**Finding the biaxial strain in the (001) plane that gives ScCuTeO (Pmm2) a chosen volume per atom**

This section searches for the biaxial strain in the (001) plane that gives ScCuTeO (Pmm2) a volume per atom of 19.214 Å³, within 0.030 Å³, using PBE in CP2K. The available settings are 0, +1, +2 and +3 %. Calculations at any other setting cannot be requested.

At 0 %, the first calculation gives 18.668 Å³.

The next run uses +1 %. It was chosen because the value so far is too low and because stretching a crystal usually gives it more volume. The result is 18.850 Å³.

The linear estimate from the last two runs is about +3.0 %, so the next run is at +3 %, the nearest available setting. It gives 19.220 Å³.

Since this is close enough to 19.214 Å³, within the tolerance, no further runs are needed. The search took three runs in total.